Using PBE in VASP 6.6.1, we look for the pressure at which the lattice parameter a of Li2TiPbO4 (I-4m2) comes to 4.0869 Å, with a tolerance of 0.0020 Å. Our runs are limited to the settings 0, 2, 4 and 6 GPa.

We begin with a run at 0 GPa, which gives 4.1165 Å. So far the result is too high. We know that pressure usually shortens the lattice parameters. This points to 2 GPa, which yields 4.1048 Å. The last step goes in the right direction but not far enough, so we move on to 6 GPa. This gives 4.0858 Å. This lies within the tolerance of the target, so the search ends after three runs. If we interpolate between the runs, we find that exactly 4.0869 Å lies at about 5.77 GPa.